Calculations with PBE, performed in GPAW 26.7.0, are used to determine the biaxial strain in the (0001) plane at which the mean nearest-neighbour distance of GaAl3N4 (P3m1) equals 1.912 Å to within 0.001 Å. Within this study, a crystal can be evaluated at -1.5, -1, -0.5 and 0 % only.

The search begins at 0 %, where the result is 1.920 Å. The result up to this point is too high. Given that stretching a crystal usually moves its atoms apart, the setting -1 % is examined next. It gives 1.912 Å. The target of 1.912 Å is thereby met within the tolerance, and the search stops here.